# Which biaxial strain in its plane sets the film height of TiSnSe4 (single layer) to a given value

Calculations with PBE in SIESTA 5.4.2 were used to find the biaxial strain in its plane at which the film height of TiSnSe4 (single layer) is 3.23 Å, within 0.01 Å. There are no runs outside -1.5, -0.75, 0, +0.75 and +1.5 %, so intermediate settings cannot be checked.

First run, at 0 %: 3.20 Å.

The value is below target. To find the direction, a second run at −1.5 % gives 3.25 Å.

A straight-line estimate through the last two runs gives about −0.90 %. Running the nearest setting, −0.75 %, yields 3.23 Å.

That is within the tolerance of the target, so the search stops here after three runs.